This search covers 13 crystals that contain yttrium. The target volume per atom is 18.9 Å³, within 0.4 Å³. Candidates are calculated one after the other with PBEsol in GPAW.

The candidates, with their known mean atomic mass:

```
candidate,mean atomic mass (u)
YNi3 (Cu3Au type),66.2
YSc2InO6 (R32),39.0
YAu2P2 (I4/mmm),109.0
LiY2Al (Heusler),52.9
LaYV2O6 (Pmn2_1),42.6
RbYCdN2 (P-4m2),63.0
YSc2InN4 (P2/m),43.7
YTaPt2 (Amm2),165.0
YSc4AlN6 (Cm),31.6
YVAl6 (I4mm),37.7
YTaCu2Si4 (P4mm),63.7
Y2Ni2SiTe (R3m),75.1
Y2FeCo3B4 (C222),45.4
```

Among crystals that contain yttrium, a higher mean atomic mass mostly goes with a larger volume per atom, according to earlier results. We use this to choose the next candidate.

First candidate: YAu2P2. Its volume per atom comes out at 18.2 Å³.

Too low. So the next candidate has a higher mean atomic mass. This is YTaPt2, at 165.0 u. Result: 18.7 Å³.

The result is within the tolerance. This crystal is the answer. The search took two runs.